Target: a mean nearest-neighbour distance of 2.712 Å ± 0.003 Å for MgCuSn (half-Heusler). The setting varied is share of Cu replaced by Au, and each run is a PBE calculation in VASP. The available settings are limited to 0, 25, 50, 75 and 100 %.

Run 1 is at 50 % and gives 2.720 Å. As the result exceeds the target and one run cannot indicate the way to go, a further calculation is done at 0 %, with a result of 2.706 Å.

On a straight-line estimate the target falls at about 21 %, so the next run is at the nearest setting, 25 %. It gives 2.713 Å. As this is close enough to the target of 2.712 Å, no further runs were needed.